## Finding the pressure that gives GeO2 (rutile) a target elastic constant C11

At which pressure does the elastic constant C11 of GeO2 (rutile) reach 336.9 GPa, within 3.0 GPa? You answer this with PBEsol calculations in VASP. You can run the calculation only at 0, 4, 8 and 12 GPa.

The first run, at 0 GPa, gives 296.0 GPa. Since the first run sits at an end of the available range and falls short of the target, the search continues on the one side that is left. The next run uses 4 GPa and gives 319.1 GPa. A straight line through the last two runs reaches the target at about 7.1 GPa. The nearest available setting is 8 GPa, which gives 337.3 GPa. This lies within the tolerance, so the search stops.